For SrCl2 (fluorite), the thickness of a film with (110) faces is sought that yields a minimum direct gap of 4.669 eV, with a tolerance of 0.009 eV. Answers are obtained from PBE calculations carried out with FLEUR MaX-R8.1. The crystal structures entering these calculations had been optimized with r2SCAN. Runs could be performed exclusively at 7.3, 12.2, 17.1 and 22 Å, and no intermediate settings were considered.

The search starts at 7.3 Å and returns 4.387 eV.

A result that is too low at the outermost setting leaves only one direction open. The subsequent run therefore used 17.1 Å, for which the value was 4.652 eV.

The last step went in the right direction but not far enough, so the next run is made further on, at 22 Å. It gives 4.674 eV.

The result agrees with the target of 4.669 eV within the tolerance, which concludes the search.